Screening crystals that contain arsenic for a target maximum zone-centre phonon frequency without LO shift

There are 13 crystals that contain arsenic. We need one with a maximum zone-centre phonon frequency without LO shift of 362 cm⁻¹ within 9 cm⁻¹. Each candidate is run separately with PBE in VASP.

Earlier runs already give the bulk modulus for all candidates. See the table.

```
candidate	bulk modulus (GPa)
Na4VSbAs4 (I222)	26.15
Al3Ga2Sb3As2 (Cm)	52.76
Al2InAsP2 (P3m1)	68.60
In4AsP2N (R3m)	62.27
Ga2SbAs (P3m1)	50.87
BeSiAs2 (I-42d)	76.65
Al2GaAs2N (P3m1)	80.66
Al4GaAs2P3 (Imm2)	75.13
Al3Ga3AsP5 (Pmm2)	77.17
Al4GaSbAs4 (R3m)	61.00
Al4As3P (P3m1)	70.83
Al4AsP3 (Cm)	78.66
ScAlAs2 (P3m1)	58.22
```

In earlier results for crystals that contain arsenic, bulk modulus and maximum zone-centre phonon frequency without LO shift mostly rise together. A higher bulk modulus points to a higher maximum zone-centre phonon frequency without LO shift. The next candidate is picked on that basis.

1. Run 1 is ScAlAs2. The maximum zone-centre phonon frequency without LO shift comes out at 318 cm⁻¹.
2. Too low, so we look for a higher bulk modulus. Al2InAsP2 has 68.60 GPa. It gives 409 cm⁻¹.
3. By a straight line through the last two results, the target lies near 63.24 GPa in bulk modulus. In4AsP2N is closest at 62.27 GPa. It gives 473 cm⁻¹.
4. The result for In4AsP2N moved away from the target, against the rule of thumb. The bulk modulus does not decide alone. The search continues. To bring the value down, we go to a lower bulk modulus. The candidate Al4GaSbAs4, at 61.00 GPa, gives 367 cm⁻¹.

This is the crystal that was looked for. The search ends after four runs.